Which of 13 films that contain fluorine has an ionisation energy of 8.28 eV, within 0.20 eV? I calculate the ionisation energy candidate by candidate with PBEsol in the unnamed plane-wave code. Known values of the mean nearest-neighbour distance, from earlier calculations, for each candidate:

```
candidate,crystal structure,film,mean nearest-neighbour distance (Å)
BaMgF4(010),Cmc2_1,7.3 Å,2.07
BaSrF4(110),–,"8 Å, Ba at the surface",2.48
BaAgSeF(100),P4/nmm,8.6 Å,2.56
BaAlGeF(101),P4/nmm,3.9 Å,2.51
Si3SnF(100),–,"13 Å, H-capped, F at the surface",2.12
RbSbF6(11-20),R-3,15.5 Å,2.03
SrF2(110),fluorite,4.1 Å,2.35
CdF2(110),fluorite,9.5 Å,2.29
K2TiF6(10-10),P-3m1,14.8 Å,2.07
SrCa2F6(10-10),P-3m1,13.6 Å,2.29
SrGeF6(110),Fm-3m,5.9 Å,1.87
Cs2PtBr4F2(110),–,"8 Å, F at the surface",2.47
Sr2Fe2Se2OF2(100),I4/mmm,4.0 Å,2.29
```

For films that contain fluorine, earlier results show the mean nearest-neighbour distance and the ionisation energy mostly moving in opposite directions: a larger mean nearest-neighbour distance, a lower ionisation energy. I choose the candidates with this in mind.

For the first candidate, SrGeF6(110), the result is 8.54 eV. The last value is too high. I continue with RbSbF6(11-20), whose mean nearest-neighbour distance of 2.03 Å is larger, and get 9.69 eV. The result for RbSbF6(11-20) went against the expected direction, so the mean nearest-neighbour distance is not all that matters. I carry on with the search. With the result above the target, I go to a larger mean nearest-neighbour distance and calculate Si3SnF(100) (2.12 Å). It gives 6.63 eV. Since the result falls short of the target, I choose BaMgF4(010), with a smaller mean nearest-neighbour distance of 2.07 Å. It yields 8.26 eV. At 8.26 eV, BaMgF4(010) meets the target of 8.28 eV. I needed four runs.